Determination of the biaxial strain in the (100) plane that gives Si3GeO8 (C2) a prescribed density

The density of Si3GeO8 (C2) depends on the biaxial strain in the (100) plane. The setting at which it reaches 2.808 g/cm³, within 0.007 g/cm³, is located here by calculations with rigid-ion Morse in LAMMPS. It should be understood that results can be obtained solely at -2.4, -1.6, -0.8 and 0 %.

The first run, at -2.4 %, gives 2.858 g/cm³. The value obtained so far is too high. Since stretching a crystal usually lowers its density, the next run is made at -1.6 %, which gives 2.813 g/cm³. This result agrees with the target of 2.808 g/cm³ within the tolerance, and the search ends after two runs.